### Crystals that contain gallium: locating a target transverse speed of sound

The target is a transverse speed of sound of 2.86 km/s, within 0.04 km/s, among 9 crystals that contain gallium. Each candidate is calculated in turn with LDA, using SIESTA.

Earlier calculations give the mean nearest-neighbour distance of each candidate, as listed below.

```json
[
  {"candidate": "LiGa2Co", "structure": "Heusler", "mean nearest-neighbour distance (Å)": 2.483},
  {"candidate": "GaInAs2", "structure": "P3m1", "mean nearest-neighbour distance (Å)": 2.496},
  {"candidate": "Ga2TeS", "structure": "R-3m", "mean nearest-neighbour distance (Å)": 2.705},
  {"candidate": "LiGa2Ni", "structure": "Heusler", "mean nearest-neighbour distance (Å)": 2.496},
  {"candidate": "GaAuTe2", "structure": "I-42d", "mean nearest-neighbour distance (Å)": 2.653},
  {"candidate": "AlGaAu", "structure": "half-Heusler", "mean nearest-neighbour distance (Å)": 2.597},
  {"candidate": "GaInBiAs", "structure": "R3m", "mean nearest-neighbour distance (Å)": 2.564},
  {"candidate": "GaAlSb2", "structure": "P-4m2", "mean nearest-neighbour distance (Å)": 2.642},
  {"candidate": "AlGaS3", "structure": "R32", "mean nearest-neighbour distance (Å)": 2.369}
]
```

Among crystals that contain gallium, a larger mean nearest-neighbour distance has mostly gone with a lower transverse speed of sound in earlier results, and the search uses this to choose.

The search opens with GaAuTe2, whose transverse speed of sound comes out as 1.59 km/s.

Since the result falls short of the target, LiGa2Co follows, its mean nearest-neighbour distance being smaller at 2.483 Å. The result is 2.88 km/s.

Here the crystal that was looked for is found, and no further candidates are needed.